Among 12 crystals that contain silicon, we look for one with a minimum direct gap of 2.520 eV within 0.200 eV. optB88-vdW calculations in CP2K 2026.2 handle one candidate after the other.

The following table lists the mean nearest-neighbour distance for each candidate, taken from earlier calculations.

| candidate | structure | mean nearest-neighbour distance (Å) |
|---|---|---|
| HfSiC2 | R3m | 1.97 |
| Si3Sn | P-4m2 | 2.46 |
| SiGe3SnPbN8 | Pm | 1.87 |
| SiO2 | I-42d | 1.63 |
| SiSe2 | CdI2 type | 2.51 |
| Si4Ge | R-3m | 2.37 |
| ZnCu2SiSe4 | I-4 | 2.39 |
| Hf3SiO8 | Immm | 1.92 |
| SiO2 | Fd-3m | 1.61 |
| Si2SnO6 | C2 | 1.67 |
| SiGeO4 | Cmmm | 1.82 |
| Si5Ge3 | Cmm2 | 2.40 |

This trend holds for crystals that contain silicon in earlier results: as the mean nearest-neighbour distance gets larger, the minimum direct gap mostly gets smaller. It guides which candidate comes next.

1. The first candidate is HfSiC2, with a minimum direct gap of 1.319 eV.
2. Too low, so we choose SiGeO4, whose mean nearest-neighbour distance is smaller at 1.82 Å. Its result is 2.603 eV.

This is the crystal the search looks for, so the search stops.